I looked for the biaxial strain in the (111) plane at which MgAu (CsCl type) has an in-plane stress of -2.68 GPa, within 0.50 GPa. The runs used PBE in SIESTA 5.4.2. Keep in mind that the settings are limited to -3, -1.5, +1.5 and +3 %.

The first run, at +3 %, gave 4.91 GPa.

So far the value is too high. Since more stretching needs more tensile stress, the next setting should be -1.5 %. It gives -2.98 GPa. This lies within the tolerance of the target. The search took two runs.